# Picking one of the crystals of two elements to match an effective electron mass

The aim is to find, among 10 crystals of two elements, one with an effective electron mass of 0.555 mₑ (tolerance 0.020 mₑ). Each candidate is calculated in turn with AM05 in VASP.

Known minimum direct gaps from earlier calculations, per candidate:

<table>
<tr><th>candidate</th><th>structure</th><th>minimum direct gap (eV)</th></tr>
<tr><td>SiO2</td><td>C2/c</td><td>5.76</td></tr>
<tr><td>Si3Ge</td><td>P3m1</td><td>0.63</td></tr>
<tr><td>ZnS</td><td>wurtzite</td><td>2.25</td></tr>
<tr><td>AlSb</td><td>wurtzite</td><td>0.98</td></tr>
<tr><td>BaS2</td><td>C2/c</td><td>1.63</td></tr>
<tr><td>CaS</td><td>rock salt</td><td>3.06</td></tr>
<tr><td>CO2</td><td>P6_222</td><td>6.29</td></tr>
<tr><td>SiC</td><td>zinc blende</td><td>4.45</td></tr>
<tr><td>Nb2O5</td><td>C2/m</td><td>2.90</td></tr>
<tr><td>ZnTe</td><td>zinc blende</td><td>1.26</td></tr>
</table>

In crystals of two elements, the minimum direct gap and effective electron mass have mostly moved together in earlier results: a larger minimum direct gap, a larger effective electron mass. That is used to pick the next candidate.

The first run, for ZnS, gives 0.178 mₑ. Below target, so the next candidate has a larger minimum direct gap: SiC at 4.45 eV. It gives 0.287 mₑ. Too low, so next a crystal with a larger minimum direct gap: CO2 (6.29 eV), which gives 1.187 mₑ. Too high. Moving to a smaller minimum direct gap, I ran SiO2 (minimum direct gap 5.76 eV) and got 0.565 mₑ. This crystal meets the target within the tolerance. Total: four runs.